Selecting a crystal by Fermi velocity from among crystals of space group P3m1

Among 10 crystals of space group P3m1, we look for one whose Fermi velocity lies within 0.06 ×10⁵ m/s of 3.16 ×10⁵ m/s. The calculations use GPAW at the PBE+D3(BJ) level, one candidate at a time. The candidates, with their known values of mean atomic mass, are as follows.

| candidate | mean atomic mass (u) |
|---|---|
| Zn2SbBr | 83 |
| NbPI | 84 |
| InCuSeS | 72 |
| NbPCl | 53 |
| NbPBr | 68 |
| InAuAsI | 128 |
| ZrTiBr2 | 75 |
| NbBiCl | 112 |
| AuBiSe2 | 141 |
| VTeSe | 86 |

Among crystals of space group P3m1, a higher mean atomic mass has mostly gone with a higher Fermi velocity in earlier results. The search uses this to decide which candidate to try.

First, NbPBr is calculated, giving 2.93 ×10⁵ m/s. Since the value is too low, ZrTiBr2 is tried next because of its higher mean atomic mass of 75 u. Its result is 1.84 ×10⁵ m/s. The rule of thumb fails for ZrTiBr2, whose result lies further from the target. The mean atomic mass alone does not decide the outcome, and the search carries on. Since the value is too low, NbBiCl is tried next because of its higher mean atomic mass of 112 u. Its result is 4.25 ×10⁵ m/s. The last two results, joined by a straight line, indicate a mean atomic mass of around 95 u. The closest candidate still available is VTeSe (86 u). Its result is 3.12 ×10⁵ m/s. This crystal meets the target of 3.16 ×10⁵ m/s, which concludes the search after four runs.